**Search over pressure for a chosen minimum optical phonon frequency of WSe2 (P6_3/mmc)**

The task is to find the pressure at which the minimum optical phonon frequency of WSe2 (P6_3/mmc) reaches 34.0 cm⁻¹, within 0.7 cm⁻¹. Calculations with PBE+D3(BJ) in VASP 6.6.1 answer this. Calculations are available only at 0, 1.5, 3 and 6 GPa.

The search starts at 0 GPa. The result is 26.6 cm⁻¹. A value that is too low came from the first run. That run used a setting at the end of the range. The remaining candidates all lie on one side. 3 GPa comes next. The result is 34.4 cm⁻¹.

The result matches the target of 34.0 cm⁻¹ within the tolerance. No further run is needed. An exact value of 34.0 cm⁻¹ corresponds to about 2.85 GPa, by interpolation between the runs.